Task: among 12 crystals of space group P4/mmm, find one with a mean nearest-neighbour distance of 2.16 Å to within 0.03 Å. Candidates are calculated one after another with PBEsol in CP2K. The candidates with their known mean atomic mass:

| candidate | mean atomic mass (u) |
|---|---|
| BaTi2SnO6 | 44.78 |
| TiAl5Ir | 53.57 |
| TiGa | 58.80 |
| RbAgCl2 | 66.06 |
| AgPb | 157.53 |
| Al4Ni3Rh | 48.36 |
| FePt | 125.46 |
| Ba2NbSnO6 | 58.23 |
| GeSnS2 | 63.86 |
| TiNiSi2 | 40.68 |
| MgZnO2 | 30.42 |
| LuGaN2 | 68.18 |

In earlier results for crystals of space group P4/mmm, those with a higher mean atomic mass mostly showed a larger mean nearest-neighbour distance. So we lean on the mean atomic mass when choosing.

The first run is Ba2NbSnO6, giving 2.23 Å. Too high, so we chose Al4Ni3Rh, with a lower mean atomic mass of 48.36 u. It gives 2.49 Å. That went the wrong way for Al4Ni3Rh. Mean atomic mass clearly isn't the whole story, but the search goes on. Since the value exceeds the target, the next candidate is MgZnO2, whose mean atomic mass is lower at 30.42 u. Its result is 2.14 Å. So this crystal is the one the search was after. Done after three runs.